This entry tracks a search for the biaxial strain in the (11-20) plane that brings the mean nearest-neighbour distance of Ti3Co7Mo3 (R3m) to 2.4513 Å, within 0.0030 Å, using MACE-MPA-0 calculations in MACE. Bear in mind that we can only look at -1.5, -0.75, 0, +0.75 and +1.5 %, since those are the settings for which runs can be done here.

Starting from 0 %, the first result is 2.4711 Å. The value so far is too high. Since stretching a crystal usually moves its atoms apart, the next setting to try is -1.5 %, which gives 2.4440 Å. A straight line through the last two runs reaches the target at about -1.10 %. The nearest available setting is -0.75 %, which gives 2.4576 Å. Here the available settings are simply too coarse. The target of 2.4513 Å falls between neighbouring settings -1.5 % and -0.75 %, and neither result is within the tolerance. Interpolating in a straight line gives about -1.10 %. The closest actual result is 2.4576 Å, for -0.75 %.